Tuning the density of LaN (rock salt) by pressure

This section locates, by MACE-MPA-0 calculations in MACE, the pressure for which the density of LaN (rock salt) equals 6.99 g/cm³ within 0.02 g/cm³. Calculations are available only at 0, 3, 6 and 9 GPa.

A first run at 9 GPa returns 7.26 g/cm³.

It is known that pressure raises the density. As the result was too high, the search moved to 6 GPa and obtained 7.12 g/cm³.

Drawing a straight line through the last two results gives about 3.2 GPa for the target. At 3 GPa, the nearest setting available, the result is 6.98 g/cm³.

The target of 6.99 g/cm³ is thus met within the tolerance, and the search stops here.

The following table summarizes all runs in the order in which they were carried out.

```
pressure (GPa)  density (g/cm³)
9                          7.26
6                          7.12
3                          6.98
```